To find the biaxial strain in the (0001) plane that gives Al2CuAg (P-6m2) a density of 6.28 g/cm³ within 0.01 g/cm³, I ran PET-MAD-S 1.6 calculations in UPET. Runs are possible only at -1.5, -1, -0.5 and 0 %.

The first setting is 0 %. The result is 6.25 g/cm³. The value so far is too low. Since stretching a crystal usually lowers its density, the next run was −0.5 %, which gave 6.28 g/cm³. That is within the tolerance of the target, so the search ends here.